We look for a density of 9.10 g/cm³, within 0.20 g/cm³, among 11 crystals of space group F-43m. Each candidate is calculated in turn with AM05 in SIESTA.

Below, the candidates are listed with their known mean atomic masses.

| candidate | mean atomic mass (u) |
|---|---|
| GaAgPtRu | 118 |
| Li2CuGe | 38 |
| SrMgHfTiO6 | 43 |
| CsLiCrO4 | 37 |
| Al5AuS8 | 42 |
| Al5AgS8 | 36 |
| KCaZrBiO6 | 48 |
| Al5CuS8 | 32 |
| ReTeS | 115 |
| CsLiMoO4 | 43 |
| MgZnIn4O8 | 48 |

In previous results for crystals of space group F-43m, the density is mostly higher when the mean atomic mass is higher. That trend guides which candidate to try.

1. Candidate 1 is CsLiCrO4. The calculation gives 3.16 g/cm³.
2. Too low, so a higher mean atomic mass is wanted next. ReTeS, with 115 u, gives 9.01 g/cm³.

Since this lies within the tolerance, the search ends with this crystal.